Which of 8 crystals that contain bromine has a band gap of 4.81 eV, within 0.10 eV? To answer this, we run BLYP calculations in SIESTA, one candidate at a time. We first relax all structures with PBEsol and then carry out the calculations on them. Before the search, we collect the known mean atomic mass of every candidate in a table.

```
candidate       structure  mean atomic mass (u)
Na8Tl2Br2ClF7          Pm                  46.0
Na5Br2Cl3            C2/m                  38.1
Y2PBrCl2             Pmmm                  59.9
Na4TlBrF4            R-3m                  45.2
Na8Tl2Br2Cl7F          Pm                  51.0
ZrBr2            fluorite                  83.7
Na8Tl2Br2Cl3F5         Pm                  47.7
Na4TlBrCl4           R-3m                  51.8
```

For crystals that contain bromine, earlier results link a higher mean atomic mass to a smaller band gap in most cases, and this guides the choice.

We begin the search with ZrBr2. Its band gap comes out as 0.00 eV. This is below the target, so we pick a crystal with a lower mean atomic mass next: Na8Tl2Br2Cl3F5, with a mean atomic mass of 47.7 u. It gives 1.38 eV. Because the result is too low, we move to a lower mean atomic mass and choose Na5Br2Cl3 (38.1 u). Its result is 4.82 eV. This matches 4.81 eV within the tolerance, so the search ends here after three runs.